Target: a bulk modulus of 66 GPa, within 2 GPa, among 12 crystals of space group P4/mmm. Each candidate is calculated in turn with LDA in CP2K. Values of mean nearest-neighbour distance from earlier calculations are given for each candidate in the table below.

| candidate | mean nearest-neighbour distance (Å) |
|---|---|
| CdHgTeSe | 2.90 |
| YScP2 | 2.69 |
| Cd2Sn2TeSe3 | 2.91 |
| GeSnTe2 | 3.04 |
| GeSnSe2 | 2.86 |
| SeS | 2.65 |
| YScAs2 | 2.77 |
| CdSnTeSe | 2.95 |
| Te | 3.14 |
| Cd2SeS | 2.75 |
| PbSnS2 | 2.87 |
| GaInTe2 | 2.99 |

Previous results for crystals of space group P4/mmm indicate that a larger mean nearest-neighbour distance mostly comes with a lower bulk modulus. Candidates were chosen with this in mind.

A first calculation, for YScP2, gives 103 GPa. The result is too high, so a crystal with a larger mean nearest-neighbour distance is taken next: GaInTe2, with 2.99 Å. It gives 55 GPa. A straight line through the last two points meets the target at a mean nearest-neighbour distance of about 2.92 Å. Cd2Sn2TeSe3 is taken as nearest, at 2.91 Å, and gives 63 GPa. A linear estimate from the last two results places the target near a mean nearest-neighbour distance of 2.88 Å. The closest remaining candidate, PbSnS2 at 2.87 Å, gives 66 GPa. With 66 GPa, PbSnS2 meets the target. This took four runs.